**Finding a wanted interlayer binding energy among sheets that contain selenium**

The task is to find, among 8 sheets that contain selenium, one with an interlayer binding energy of 0.16 J/m², to within 0.01 J/m². Each candidate needs its own LDA calculation in SIESTA.

Earlier calculations give the layer spacing for every candidate. We collect these values in the following table.

```json
[
  {"candidate": "Bi2TeSe2", "form": "parallel, Se over Bi", "layer spacing (Å)": 9.937},
  {"candidate": "Ga2TeSe", "form": "parallel, Te over Se", "layer spacing (Å)": 8.812},
  {"candidate": "MoSe2", "form": "turned 180°, Se over Mo", "layer spacing (Å)": 6.421},
  {"candidate": "PtSe2", "form": "turned 180°, Se over Se", "layer spacing (Å)": 6.200},
  {"candidate": "ScBiTeSe2", "form": "parallel, Te over Se", "layer spacing (Å)": 10.373},
  {"candidate": "MoSeS", "form": "parallel, S over a hollow", "layer spacing (Å)": 6.179},
  {"candidate": "Cr2TeSe2", "form": "turned 180°, Te over Se", "layer spacing (Å)": 9.713},
  {"candidate": "ZnSnSe2", "form": "parallel, Se over a hollow", "layer spacing (Å)": 7.747}
]
```

For sheets that contain selenium, previous calculations show that layer spacing and interlayer binding energy mostly move in opposite directions. A larger layer spacing thus points to a lower interlayer binding energy, and we choose accordingly.

The search begins with ZnSnSe2. The calculation yields an interlayer binding energy of 0.26 J/m². To bring the value down, you take ScBiTeSe2, with a larger layer spacing (10.373 Å), and obtain 0.16 J/m². The value is close enough to 0.16 J/m², so this crystal is the answer.